The task: find the share of Mg replaced by Cd at which Mg2ZnO3 (C2/m) has a lattice parameter a of 9.761 Å, to within 0.030 Å. We compute with MACE-MPA-0 in MACE. Only 0, 25, 50, 75 and 100 % are available as settings for the runs.

A first run at 50 % returns 10.004 Å.

The result lies above the target. To find the direction, we run at 75 %, which yields 10.170 Å.

A linear estimate puts the target at about 13 %. The closest available setting is 25 %, which yields 9.759 Å.

The result meets the target 9.761 Å within the tolerance, and we stop here after three runs.